For GeSnO4 (Cmmm), we search for the strain along [001] under uniaxial stress at which the band gap equals 2.74 eV within 0.03 eV. All runs use G0W0@PBE in ABINIT. The calculations start from structures already relaxed with PBEsol. Runs are possible at -3, -1.5, 0, +1.5 and +3 %, and at no other setting.

The search begins at 0 %, which gives 2.57 eV. The value is too low. A single run cannot show the direction, so a second run at −1.5 % follows and gives 2.73 eV. This matches the target 2.74 eV within the tolerance, so no further run is needed. The search uses two runs.